Using PBEsol in GPAW, I calculate the minimum direct gap of 16 crystals of space group I-4 one by one until one comes to 1.4 eV, within 0.1 eV.

Before starting, I list the formation energy of the candidates, which earlier calculations have already provided.

| candidate | formation energy (eV/atom) |
|---|---|
| Zr2HfSnS8 | -1.194 |
| YPS4 | -0.940 |
| WPb2TeO8 | -1.502 |
| In2CdTe4 | -0.322 |
| MgCdSn2P4 | -0.202 |
| BeCdSi2P4 | -0.262 |
| Li2GePbSe4 | -0.616 |
| BaZrHfSnO6 | -2.923 |
| BaZrHfPbO6 | -2.965 |
| Si9Sn | 0.037 |
| ZnCu2SiS4 | -0.598 |
| LiIn2CuSe4 | -0.622 |
| AlGaHgSe4 | -0.584 |
| MgAg2GeSe4 | -0.419 |
| ZrHfTiSiSe8 | -0.869 |
| GaInCu2Te4 | -0.239 |

In earlier results for crystals of space group I-4, the formation energy and the minimum direct gap mostly move in opposite directions: a higher formation energy usually means a smaller minimum direct gap. I let this guide the search.

I start with GaInCu2Te4. The calculation gives 0.2 eV.

Since the value is too low, I move to WPb2TeO8, whose formation energy is lower at -1.502 eV/atom. The result is 2.4 eV.

From a linear estimate through the last two results, I expect the target near a formation energy of -0.928 eV/atom. The closest remaining candidate is YPS4, at -0.940 eV/atom. It yields 2.1 eV.

This is too high, so I take a crystal with a higher formation energy next: BeCdSi2P4, whose formation energy is -0.262 eV/atom. It gives 1.3 eV.

That fits 1.4 eV within the tolerance, and the search ends after four runs.